Our goal here is a volume per atom of 21.628 Å³ for Al3AsP2 (P3m1), within 0.040 Å³. We vary the biaxial strain in the (10-10) plane and calculate each setting with PET-MAD-S 1.6 in UPET 0.3.1. The runs are limited to 0, +0.75, +1.5 and +2.25 %, and nothing in between.

We begin with 0 %, which gives 21.297 Å³.

Right now we are too low. Here the physics helps: stretching a crystal usually gives it more volume. That points us to +1.5 %, which gives 21.752 Å³.

If we draw a straight line through the last two points, it reaches the target near +1.09 %. We run the closest available setting, +0.75 %, and get 21.529 Å³.

Between +0.75 % and +1.5 % there is no other setting, and the target of 21.628 Å³ lies between their results. Neither is within the tolerance, so we report the closer one, +0.75 %, with 21.529 Å³. Linear interpolation puts the target at about +1.08 %.

Here are all the runs we just went through, in the order we made them.

| strain (%) | volume per atom (Å³) |
|---|---|
| 0 | 21.297 |
| 1.5 | 21.752 |
| 0.75 | 21.529 |